Target: a maximum zone-centre phonon frequency without LO shift of 591.69 cm⁻¹, within 20.00 cm⁻¹, from a pool of 14 crystals that contain gallium. Each run covers one candidate, using PBE in Quantum ESPRESSO.

Below, each candidate is listed with its bulk modulus from earlier calculations.

<table>
<tr><th>candidate</th><th>bulk modulus (GPa)</th></tr>
<tr><td>AlGa2SbP2 (P3m1)</td><td>63.59</td></tr>
<tr><td>GaInAsN (P3m1)</td><td>65.18</td></tr>
<tr><td>Li2AlGaO4 (C2/m)</td><td>132.18</td></tr>
<tr><td>GaAs (wurtzite)</td><td>60.66</td></tr>
<tr><td>GaInAs2 (P3m1)</td><td>50.45</td></tr>
<tr><td>AlGaInSb3 (P3m1)</td><td>43.11</td></tr>
<tr><td>Y2GaInN4 (P-42m)</td><td>120.89</td></tr>
<tr><td>AlGaInAs3 (P3m1)</td><td>56.85</td></tr>
<tr><td>AlGa2P3 (I-4m2)</td><td>78.81</td></tr>
<tr><td>GaInO3 (P6_3/mmc)</td><td>169.19</td></tr>
<tr><td>AlGa2N3 (P3m1)</td><td>179.81</td></tr>
<tr><td>YScGaN3 (P3m1)</td><td>179.05</td></tr>
<tr><td>Sc2GaN3 (P-3m1)</td><td>201.50</td></tr>
<tr><td>ScGaO3 (R32)</td><td>185.05</td></tr>
</table>

For crystals that contain gallium, earlier results mostly pair a higher bulk modulus with a higher maximum zone-centre phonon frequency without LO shift. Candidates are picked with this in mind.

Starting from ScGaO3, the calculated maximum zone-centre phonon frequency without LO shift is 629.08 cm⁻¹.

The value lies above the target. Next is YScGaN3, whose bulk modulus of 179.05 GPa is lower, and it gives 599.07 cm⁻¹.

This crystal is the one sought, so the search ends after two runs.